Goal: among 13 crystals of space group P-3m1 that contain oxygen, one with a mean nearest-neighbour distance of 2.091 Å, within 0.020 Å. Candidates run one by one with r2SCAN in the unnamed plane-wave code.

Each candidate with its known mean atomic mass:

<table>
<tr><th>candidate</th><th>mean atomic mass (u)</th></tr>
<tr><td>BaSr2MgSn2O8</td><td>50</td></tr>
<tr><td>SiCO4</td><td>17</td></tr>
<tr><td>La2O3</td><td>65</td></tr>
<tr><td>YGa2InO6</td><td>44</td></tr>
<tr><td>Ba2SrCaNb2O9</td><td>49</td></tr>
<tr><td>LaGa2BiO6</td><td>58</td></tr>
<tr><td>Sr3ZrSn2O9</td><td>49</td></tr>
<tr><td>SrCa3Nb2O9</td><td>36</td></tr>
<tr><td>Lu2Ge2O5</td><td>64</td></tr>
<tr><td>CsScW2O8</td><td>56</td></tr>
<tr><td>Ba3Nb2ZnO9</td><td>54</td></tr>
<tr><td>ScAlIn2O4</td><td>46</td></tr>
<tr><td>SiGeO4</td><td>27</td></tr>
</table>

Among crystals of space group P-3m1 that contain oxygen, a higher mean atomic mass has mostly gone with a larger mean nearest-neighbour distance in earlier results. The choice follows this. The first candidate, Lu2Ge2O5, gives 2.263 Å. To bring the result down, Ba3Nb2ZnO9 was tried, having a lower mean atomic mass of 54 u. It gives 2.165 Å. By a straight line through the last two points, the target lies near 46 u in mean atomic mass. ScAlIn2O4 (46 u) is nearest and gives 2.081 Å. This crystal meets the target of 2.091 Å within tolerance. Search ends.